This section searches 9 crystals that contain aluminium for one with a shear modulus of 21.69 GPa within 5.00 GPa. Each candidate's shear modulus is calculated in turn with PET-OMat-S, using UPET 0.3.1. Earlier calculations give the following values of formation energy for the candidates.

| candidate | formation energy (eV/atom) |
|---|---|
| ZrAlN2 (P-3m1) | -1.1930 |
| Hf3Ti3Al6C10 (P-3m1) | -0.5635 |
| Y3Sc3AlN7 (R3m) | -1.6878 |
| Al12CuPt3 (Im-3m) | -0.3631 |
| AlGa5As5P (Pm) | -0.3721 |
| Al5BP6 (Cm) | -0.5044 |
| AlGaInP3 (P6_3mc) | -0.3947 |
| CaYAl8 (Cmmm) | -0.2178 |
| AlAg7 (Fm-3m) | -0.0444 |

The choice is guided by earlier results for crystals that contain aluminium, in which a higher formation energy usually accompanies a lower shear modulus.

Starting with CaYAl8 gives a shear modulus of 14.77 GPa. Since the result is below the target, Al12CuPt3 is chosen next for its lower formation energy of -0.3631 eV/atom. Its result is 24.87 GPa. That matches the target of 21.69 GPa to within tolerance, so this crystal is the one sought, found after two runs.